This run series determines the strain along [110] under uniaxial stress at which the density of Ti3AlN (Pm-3m) reaches 4.55 g/cm³, within 0.01 g/cm³. Each run is a MACE-MPA-0+D3(BJ) calculation in MACE. Calculations are restricted to the settings -3, -1.5, 0, +1.5 and +3 %.

The first run is at 0 %. It gives 4.52 g/cm³. The current value is too low. It is known that stretching a crystal usually lowers its density. The search therefore moves to -3 %, which gives 4.58 g/cm³. Fitting a straight line to the last two runs gives an estimate of -1.5 %. The run is made at -1.5 %, the nearest available setting. The result is 4.55 g/cm³. The target of 4.55 g/cm³ is met at -1.5 %, with 4.55 g/cm³.

The table below lists all runs described above, in the order in which they were made.

```
strain (%)  density (g/cm³)
0                      4.52
-3                     4.58
-1.5                   4.55
```